**Screening crystals that contain caesium for a target value of effective hole mass**

The task is to find one of 14 crystals that contain caesium whose effective hole mass is 0.503 mₑ, within 0.040 mₑ. The effective hole mass is obtained from calculations with r2SCAN in VASP 6.6.1, made for a single candidate at a time. The table below gives the band gap of every candidate, taken from earlier calculations.

```
candidate            band gap (eV)
CsAu3Te2 (P-3m1)              2.35
CsCdP3O6 (R3)                 3.72
CsSnIBrCl (P4/mmm)            0.41
Cs2AgSbI6 (Fm-3m)             0.60
CsH (rock salt)               2.67
Cs2SnPbBrCl5 (I4mm)           1.57
Cs4HgP2 (R-3m)                1.03
Cs2Tl2Br3Cl3 (Fmm2)           0.86
Cs3CdPb2F9 (P-3m1)            4.28
CsZnAs (P-6m2)                0.74
Cs2ZnBr4 (Pnma)               4.53
Cs2Pb2IBr5 (I4/mmm)           1.91
Cs3Bi (Fm-3m)                 0.78
CsAgO (I4/mmm)                1.83
```

For crystals that contain caesium, earlier results suggest a simple guide: a larger band gap usually comes with a larger effective hole mass. The choice of candidates follows this rule.

For the first candidate, Cs2AgSbI6, the effective hole mass is found to be 0.311 mₑ. As the last result is too low, we move to Cs4HgP2, whose band gap is larger at 1.03 eV, and obtain 1.260 mₑ. Joining the last two results by a straight line suggests a band gap of about 0.69 eV for the target. Among the crystals not yet calculated, CsZnAs, with 0.74 eV, lies nearest, and its result is 0.182 mₑ. Taking the last two results as lying on a straight line, one expects the target near a band gap of 0.83 eV. We therefore calculate Cs2Tl2Br3Cl3, whose band gap of 0.86 eV is the closest left, and obtain 0.530 mₑ. That agrees with 0.503 mₑ within the tolerance, so this crystal is the one we were looking for.